The aim is to find, among 9 point defects in crystals that contain lead, one with a maximum gap near the Fermi level of 1.89 eV to within 0.10 eV. I compute the maximum gap near the Fermi level for one candidate at a time using PBEsol in the unnamed code. From earlier calculations, I have the following values of change in volume per atom for the candidates.

```
candidate    crystal structure                                                             defect  change in volume (%)
K2Ge2Pb2O7                 P-3                                         Cs-doped, cell of 39 atoms                   1.8
Sn2Pb4Te5Se               P3m1                                         Ag-doped, cell of 36 atoms                  -2.0
HfTiPb2O6                 Pmm2                                          V-doped, cell of 40 atoms                  -0.1
PbClF                     Pmmn  Se-doped, −2% biaxial strain in the (100) plane, cell of 24 atoms                   4.8
PbTiO3                    P4mm                                         Ta-doped, cell of 40 atoms                   0.1
Pb3O4                     Pbam                                         Sn-doped, cell of 28 atoms                  -1.6
ZrTi2Pb3O9                  Pm                                         Sr-doped, cell of 30 atoms                  -1.0
MgPb5Se4S2                C2/m                                         Sb-doped, cell of 48 atoms                  -0.5
CaHf2PbO6                 Imm2                                         Ag-doped, cell of 40 atoms                  -0.4
```

In earlier results for point defects in crystals that contain lead, candidates with a larger change in volume per atom mostly showed a larger maximum gap near the Fermi level. I choose the next candidate accordingly. I begin with Sb-doped MgPb5Se4S2 and find a maximum gap near the Fermi level of 0.53 eV. Since the value is too low, the next candidate should have a larger change in volume per atom. I take Cs-doped K2Ge2Pb2O7 (1.8 %), which yields 3.03 eV. A linear estimate from the last two points gives a change in volume per atom of about 0.8 %. I therefore calculate Ta-doped PbTiO3, with 0.1 % the closest remaining, and get 1.91 eV. This crystal matches the target of 1.89 eV within the tolerance, so it is the one I was looking for. The search took three runs.